Calculations with PBE in VASP are used to find the pressure at which the band gap of BAs (zinc blende) is 1.122 eV, within 0.004 eV. Only the settings 0, 3, 6, 9 and 12 GPa are accessible to the calculations.

The initial run is made at 9 GPa and yields 1.139 eV. This exceeds the target. To establish which way the value changes, a second run is made at 3 GPa, with the result 1.180 eV. A linear estimate from the last two runs gives about 11.5 GPa. Since 12 GPa is the nearest available setting, it is used next, yielding 1.120 eV. The result is within the tolerance, so the search is complete after three runs.